The biaxial strain in the (0001) plane is adjusted until the band gap of BN (P-6m2) lies within 0.010 eV of 5.871 eV. Each run uses G0W0@PBEsol as implemented in VASP 6.6.1. The structures were not relaxed at the level used here. They were relaxed beforehand with rev-vdW-DF2. The search is restricted to -1, 0, +1 and +2 %, since runs are possible at these settings alone.

At 0 %, the result is 5.955 eV.
The result lies above the target. To find the direction, a second run follows at +1 %, giving 5.872 eV.
This result lies within the tolerance, so the search ends here.